At what pressure does the lattice parameter a of TaSbO5 (I4mm) come to 5.2866 Å, within 0.0006 Å? This is answered by calculations with PET-OMAD-S, carried out in UPET. Within this data set, results can only be looked up at 0, 2.5, 5, 7.5 and 10 GPa.

Starting at 0 GPa, the calculation gives 5.3087 Å.

The value so far is too high. Since pressure usually shortens the lattice parameters, the next run uses 2.5 GPa, which gives 5.2989 Å.

Following a straight line through the two most recent runs, the target would be met at roughly 5.6 GPa. At 5 GPa, the nearest setting, the result is 5.2915 Å.

Drawing a straight line through the last two results puts the target near 6.7 GPa. The closest setting that can be used is 7.5 GPa, and it gives 5.2882 Å.

That moved toward the target without reaching it. Going further, to 10 GPa, gives 5.2868 Å.

The result is within the tolerance, so the search stops here.